For Ca3SiO (Imma) I look for the share of O replaced by S at which the gap between filled and empty levels comes to 0.225 eV, within 0.030 eV, using PBEsol calculations in SIESTA. The crystal structures had been relaxed beforehand with a different method, HSE06. The runs I have available cover 0, 8.33, 12.5 and 25 % and nothing in between.

To start, I take 25 % and get 0.548 eV. My first run used a setting at one end of the range, and the value came out too high. That leaves settings on one side only, so I try 8.33 % next, which gives 0.164 eV.

Drawing a straight line through the last two results, I expect the target near 11.0 %. I take the closest available setting, 12.5 %, and get 0.237 eV. That meets the target 0.225 eV within the tolerance, and I stop.